Among 14 crystals that contain titanium, a crystal with a formation energy of -1.9595 eV/atom is sought, with a tolerance of 0.1000 eV/atom. Each candidate is calculated in turn, using PBEsol in VASP 6.6.1.

The following table lists the mean atomic mass, which is known for every candidate.

| candidate | structure | mean atomic mass (u) |
|---|---|---|
| TiRh2W | P4/mmm | 109.38 |
| TiVO4 | Cmmm | 27.13 |
| HfTi5O6 | P-6 | 42.82 |
| Mg4HfTiS8 | P222_1 | 41.43 |
| Ti2PdPt | Pmm2 | 99.31 |
| BaTiFe2O6 | R3 | 39.29 |
| TiGeTeO2 | I4mm | 56.02 |
| TiCrN2 | Fd-3m | 31.97 |
| SrTiO3 | Amm2 | 36.70 |
| TiTa | P-3m1 | 114.41 |
| TiNbCu4 | F-43m | 65.83 |
| Ti2Ta2CN | P3m1 | 80.61 |
| Sr2TiBiO6 | P4/mmm | 52.81 |
| TiGe3O8 | P-43m | 32.81 |

The choice of candidates rests on earlier results for crystals that contain titanium. In these, the formation energy is mostly higher where the mean atomic mass is higher.

The first candidate is HfTi5O6. Its formation energy comes out as -2.7368 eV/atom.

Being below the target, this calls for a candidate with a higher mean atomic mass. TiGeTeO2, at 56.02 u, gives -1.6027 eV/atom.

A straight line through the last two points indicates a mean atomic mass of about 51.87 u, and Sr2TiBiO6, whose mean atomic mass of 52.81 u is the nearest among the rest, returns -2.4688 eV/atom.

The search closes here without a result. The rule that guided it, applied to the values obtained, calls for a mean atomic mass from 52.81 u to 56.02 u. No untried candidate lies in that range. Of the crystals computed, TiGeTeO2 came closest, with -1.6027 eV/atom.